For GaCuS2 (P3m1), the question is at which biaxial strain in the (0001) plane the volume per atom reaches 19.6 Å³, within 0.1 Å³. Calculations with PBE in CP2K answer it one run at a time. Only the following settings can be computed: -4.5, -3, -1.5 and 0 %.

The search opens at −4.5 %, with a result of 18.4 Å³.
With the current result too low, physics offers a clear hint: stretching a crystal usually gives it more volume. Following that hint, the search moves to −3 %, which gives 18.8 Å³.
A linear estimate from the last two runs puts the target near 0.0 %. The nearest setting we can use is 0 %, and it yields 19.6 Å³.
That result lies within the tolerance, and the search ends here, after three runs.